Using PBE in VASP, we look for the share of O replaced by S at which the lattice parameter b of Li4GeO4 (Cmcm) comes to 7.46 Å, with a tolerance of 0.09 Å. We can only run the calculations at 0, 12.5, 50, 75 and 100 %.

We begin with a run at 50 %, which gives 8.31 Å. This is too high, and one run does not show which way to move, so we make a second run at 12.5 %. It gives 7.67 Å. A linear estimate from the last two points puts the target at about 0 %. The closest setting available is 0 %, and it yields 7.40 Å. The search stops here, with three runs in total, because this value matches 7.46 Å closely enough.